# Picking a crystal by electron affinity from films with (001) faces that contain oxygen

Target: an electron affinity of 5.48 eV (tolerance 0.08 eV) among 8 films with (001) faces that contain oxygen. I run PBE in GPAW with local orbitals on one candidate after another.

From earlier calculations I already have the band gap of each candidate:

```
candidate     crystal structure    film  band gap (eV)
TaAlO4(001)                C2/m  18.6 Å            3.6
TiGe2O6(001)                 C2   5.9 Å            2.8
WPbO4(001)               I4_1/a   6.1 Å            3.5
ZnSnO3(001)                C2/m  15.3 Å            1.5
Si3GeO8(001)               Immm   9.2 Å            2.0
TiO2(001)                  C2/m  12.7 Å            2.4
ZrO2(001)                P2_1/c  10.6 Å            3.7
ZrSiO4(001)              I4_1/a   8.0 Å            3.8
```

I go by a trend from earlier results for films with (001) faces that contain oxygen: the ones with a larger band gap mostly have a smaller electron affinity. The first crystal I calculate is TiO2(001), with an electron affinity of 4.55 eV. Too low, so next a crystal with a smaller band gap: ZnSnO3(001), at 1.5 eV. It gives 6.06 eV. The linear estimate from the last two results is a band gap of roughly 1.8 eV. The closest remaining candidate is Si3GeO8(001), at 2.0 eV. Result: 5.39 eV. Stopping the search. The rule I followed, together with the results so far, points to a band gap between 1.5 eV and 2.0 eV for the crystal I am after. I have no untried candidate in that window. Of everything I computed, Si3GeO8(001) came closest, at 5.39 eV.